We are given 17 crystals of four elements and wish to find one whose maximum zone-centre phonon frequency without LO shift lies within 20 cm⁻¹ of 322 cm⁻¹. The maximum zone-centre phonon frequency without LO shift is computed for a single candidate at a time, with SevenNet-l3i5 in SevenNet 0.13.0.

The following table lists the mean nearest-neighbour distance of the candidates, as found in earlier calculations.

```
candidate           mean nearest-neighbour distance (Å)
TiPbSeO2 (P4mm)                                   2.184
CoPd2RuGe2 (P-6m2)                                2.517
LuSc2AlO6 (R3)                                    2.002
CdHgTeSe (Pmm2)                                   2.758
FeCoAuPd (Pmmm)                                   2.684
BaSrPb2O6 (Imm2)                                  2.284
Fe2RuBiO6 (R3)                                    2.053
Al4TeSeO4 (Cmmm)                                  2.161
Ti4V2MoN7 (R3m)                                   2.085
ZrTi2Nb3N6 (P3m1)                                 2.185
Na2VZnO4 (P-6m2)                                  1.981
Ti4VCN4 (R3m)                                     2.110
SrLaSn2O6 (R32)                                   2.207
Ba2MnHgO4 (P4/mmm)                                2.277
Mn2ZnNi4Si (R-3m)                                 2.420
TiMoCN (P4/mmm)                                   2.138
Cu4BiAs3S4 (Pm)                                   2.319
```

In earlier results for crystals of four elements, those with a larger mean nearest-neighbour distance have mostly had a lower maximum zone-centre phonon frequency without LO shift, so we choose candidates with this in mind. For the first candidate, Al4TeSeO4, we obtain a maximum zone-centre phonon frequency without LO shift of 671 cm⁻¹. To bring the value down, we move to CoPd2RuGe2, whose mean nearest-neighbour distance of 2.517 Å is larger. Its result is 249 cm⁻¹. The straight line through the last pair of results reaches the target at a mean nearest-neighbour distance of about 2.455 Å. We therefore take Mn2ZnNi4Si, whose mean nearest-neighbour distance is 2.420 Å, and find 285 cm⁻¹. From a linear estimate, a mean nearest-neighbour distance of about 2.320 Å should hit the target. Of the remaining crystals, Cu4BiAs3S4 is closest at 2.319 Å, and its result is 312 cm⁻¹. So this is the crystal we were seeking, and no further candidates need be examined.